## A target degree of spin polarisation near the Fermi level among crystals that contain oxygen

Among 11 crystals that contain oxygen, which one has a degree of spin polarisation near the Fermi level of 17 %? The tolerance is 3 %. Candidates are calculated one after another with optB88-vdW in SIESTA. Earlier calculations give the mean nearest-neighbour distance for every candidate. The following table lists them.

```
candidate  structure  mean nearest-neighbour distance (Å)
CaRu2PbO6      I-42m                               2.1043
Ba2TaRuO6     P4/mmm                               2.1700
FeO         P4_2/mmc                               1.9149
CaIrO3          Cmcm                               2.0870
MnO        rock salt                               2.2144
CoH2O2         P-3m1                               1.2094
TiTaN2O         Fmmm                               2.0359
Ni2SBr2O        Pmm2                               2.2277
Ni2SCl2O        Pmm2                               2.1583
FeCoO4          P2/m                               1.8802
V2AgSbO6          R3                               1.9619
```

Earlier results indicate a rule for crystals that contain oxygen. Those with a larger mean nearest-neighbour distance mostly show a lower degree of spin polarisation near the Fermi level. The search relies on this rule.

We start with CoH2O2. The calculation gives 100 %. The value is above the target. The next candidate needs a larger mean nearest-neighbour distance. FeO has 1.9149 Å and gives 68 %. The target is lower than this result. A candidate with a larger mean nearest-neighbour distance is therefore chosen. Ni2SBr2O, at 2.2277 Å, gives 15 %. Ni2SBr2O gives 15 %, which meets the target. Three runs were made in all.